Which of 11 crystals that contain zirconium has a density of states near the Fermi level of 0.81 states/eV per atom, within 0.02 states/eV per atom? We calculate the density of states near the Fermi level with LDA in GPAW 26.7.0, one candidate at a time.

The next table collects the volume per atom for each candidate, as found in earlier calculations.

<table>
<tr><th>candidate</th><th>structure</th><th>volume per atom (Å³)</th></tr>
<tr><td>ZrHf</td><td>CsCl type</td><td>20.76</td></tr>
<tr><td>ZrCu</td><td>Cmcm</td><td>16.38</td></tr>
<tr><td>ZrTiSiGe</td><td>Pmm2</td><td>16.27</td></tr>
<tr><td>Zr2HfC3</td><td>I4/mmm</td><td>12.28</td></tr>
<tr><td>Zr3Ti3Hg2</td><td>R32</td><td>18.36</td></tr>
<tr><td>ZrV3C4</td><td>Pm-3m</td><td>9.58</td></tr>
<tr><td>ZrCo2Si2</td><td>I4/mmm</td><td>12.89</td></tr>
<tr><td>Zr3Co3Si2Ge</td><td>P-6</td><td>14.21</td></tr>
<tr><td>ZrAs</td><td>NiAs type</td><td>19.79</td></tr>
<tr><td>ZrSi2</td><td>Fddd</td><td>15.91</td></tr>
<tr><td>ZrB</td><td>rock salt</td><td>14.04</td></tr>
</table>

Earlier results for crystals that contain zirconium show that those with a larger volume per atom mostly have a higher density of states near the Fermi level. We use this to guide the choice. The first candidate is Zr2HfC3. It gives 0.14 states/eV per atom. We need a higher value, so we choose ZrAs, with a larger volume per atom of 19.79 Å³. Its result is 0.60 states/eV per atom. Too low. A larger volume per atom should help, so we try ZrHf (20.76 Å³) and get 1.60 states/eV per atom. The three runs do not produce a match. We expect the wanted crystal to have a volume per atom between 19.79 Å³ and 20.76 Å³, based on the results so far and the guiding rule, yet no untried candidate falls between these values. The closest result remains 0.60 states/eV per atom, for ZrAs.